## Finding the thickness of a film with (10-10) faces that gives ZnAl2 (CdI2 type) the mean nearest-neighbour distance we want

Here we're looking for the thickness of a film with (10-10) faces that gives ZnAl2 (CdI2 type) a mean nearest-neighbour distance of 2.690 Å, within 0.002 Å. The calculations are done with PBEsol in GPAW 26.7.0. Keep in mind that the choices are 7.3, 9.7, 12.1 and 14.5 Å. We can't do a run at any other setting.

We start at 14.5 Å and get 2.704 Å. Too high on the first try, and that was at the end of the range, so there is nothing further in that direction. We go to 12.1 Å, which comes out at 2.703 Å. We're getting closer, but we need to go further. At 9.7 Å we get 2.689 Å. So we're within the tolerance, and that ends the search.